Biaxial strain in the (110) plane needed to reach a target effective hole mass in K2HF (P4/mmm)

At which biaxial strain in the (110) plane does the effective hole mass of K2HF (P4/mmm) reach 1.220 mₑ, within 0.004 mₑ? This is answered here by calculations with WC in Elk 10.4.9. Before these calculations, the structures had been relaxed with another method, PBEsol. The runs were limited to 0, +1, +2 and +3 %, and any answer has to be chosen from among these settings.

A first calculation at 0 % yields 1.180 mₑ.

Run one used an extreme setting and fell short of the target. With only one direction left to try, +1 % came next and gave 1.210 mₑ.

Since the last step helped but fell short, we move further, to +2 %, where the value is 1.220 mₑ.

This is within the tolerance, so the search ends here.